The task is to find the pressure at which Sr2TaSnO6 (P4/mmm) has a volume per atom of 13.543 Å³, to within 0.050 Å³. Each run uses PET-OMat-S in UPET. Runs can only be done at 0, 2.5, 5 and 10 GPa. Nothing in between is available.

Starting at 10 GPa, the calculation returns 13.091 Å³.
We know that pressure lowers the volume per atom. With the value so far too low, the next setting to try is 5 GPa. It gives 13.546 Å³.
This meets the tolerance, which ends the search after two runs.